The question here is which of 10 crystals of space group P-3m1 that contain palladium has a density of 8.3 g/cm³, to within 0.3 g/cm³. We calculate the density for one candidate at a time with MACE-MPA-0 in MACE. The following table lists the candidates together with their mean atomic mass, known beforehand.

```
candidate  mean atomic mass (u)
In3Pd2                   111.46
Na2PdC2                   35.28
InPd                     110.62
Au2PdSn3                 142.75
FeCoPd                    73.73
Fe5Pd                     64.27
CoCuPd                    76.30
CuPd3Sn4                 107.21
K2PdC2                    41.73
CuPdSn2                  101.85
```

For crystals of space group P-3m1 that contain palladium, previous results suggest that the density is usually higher when the mean atomic mass is higher. This steers the search.

A first calculation, for CuPd3Sn4, yields a density of 8.7 g/cm³.

This is above the target, so we move to a crystal with a lower mean atomic mass, namely CuPdSn2 (101.85 u), which gives 8.4 g/cm³.

This crystal is the one sought, which ends the search after two runs.